# Screening crystals of three elements for a chosen lattice thermal conductivity at 300 K

The search covers 11 crystals of three elements, looking for a lattice thermal conductivity at 300 K of 11.55 W/(m K) within 0.60 W/(m K). I calculated the lattice thermal conductivity at 300 K for one candidate at a time, with PBEsol in VASP. The table below lists the Debye temperature for each candidate, as known from earlier calculations.

| candidate | structure | elastic Debye temperature (K) |
|---|---|---|
| In2CdS4 | spinel | 256.1 |
| Al4AsP3 | R3m | 483.6 |
| MgCdS2 | P3m1 | 258.7 |
| In2BP3 | I-4m2 | 361.3 |
| ScAlAs2 | P3m1 | 213.8 |
| Mg3ZnSe4 | P-43m | 243.9 |
| HfPdSn | half-Heusler | 294.8 |
| YNiBi | half-Heusler | 292.1 |
| Mg3ZnO4 | R-3m | 755.1 |
| ZnGeAs2 | I-42d | 321.2 |
| NaSbN2 | R-3m | 515.4 |

Among crystals of three elements, a higher Debye temperature has mostly gone with a higher lattice thermal conductivity at 300 K in earlier results. I used that to guide the choice.

1. For the first run I took In2CdS4, and the result is 5.41 W/(m K).
2. That is too low, so the next candidate should have a higher Debye temperature: In2BP3, with a Debye temperature of 361.3 K. It gives 11.58 W/(m K).

This is close enough to the target of 11.55 W/(m K), so the search ends here, after two runs.